**TeO2 (P4_12_12): the biaxial strain in the (100) plane required for a given in-plane stress**

Calculations with PET-OMAD-S in UPET were used to find the biaxial strain in the (100) plane at which TeO2 (P4_12_12) has an in-plane stress of 1.1 GPa, within 0.3 GPa. No runs can be made at settings other than -3, -1.5, +1.5 and +3 %.

A value of -3.0 GPa was obtained from the first run, at -3 %.
So far the value is too low. The next setting, -1.5 %, was picked on the side indicated by the fact that more stretching needs more tensile stress, and it gave -1.4 GPa.
A straight line through the last two runs reaches the target at about +0.8 %. The nearest available setting, +1.5 %, was run next and gave 1.2 GPa.
The tolerance is met by this value, so the search was concluded.